Among 10 crystals of two elements, I searched for a density of 2.97 g/cm³ within 0.20 g/cm³, running vdW-DF-cx in VASP 6.6.1 for one candidate at a time. The mean atomic mass of each candidate is already known:

| candidate | structure | mean atomic mass (u) |
|---|---|---|
| AlCu | R-3m | 45 |
| GaN | zinc blende | 42 |
| GaAs | zinc blende | 72 |
| Ta2Ni | I4/mcm | 140 |
| MgTe | wurtzite | 76 |
| NaN3 | C2/m | 16 |
| Ge5Sn3 | P3m1 | 90 |
| Ga2Ru | P4/mmm | 80 |
| Si7Sn | Amm2 | 39 |
| NbC | rock salt | 52 |

Among crystals of two elements, a higher mean atomic mass has mostly gone with a higher density in earlier results, so the search uses that.

The calculated density of Ge5Sn3, the first candidate, is 5.38 g/cm³.

Since the value is too high, a lower mean atomic mass is needed. GaAs, with 72 u, gives 5.24 g/cm³.

Above target, so the next candidate has a lower mean atomic mass: NbC at 52 u. It gives 7.73 g/cm³.

For NbC the value moved away from the target. The tendency with mean atomic mass does not hold here. Since the value is too high, a lower mean atomic mass is needed. NaN3, with 16 u, gives 1.84 g/cm³.

Too low, so next a crystal with a higher mean atomic mass: Si7Sn (39 u), which gives 3.00 g/cm³.

This crystal meets the target within the tolerance. Total: five runs.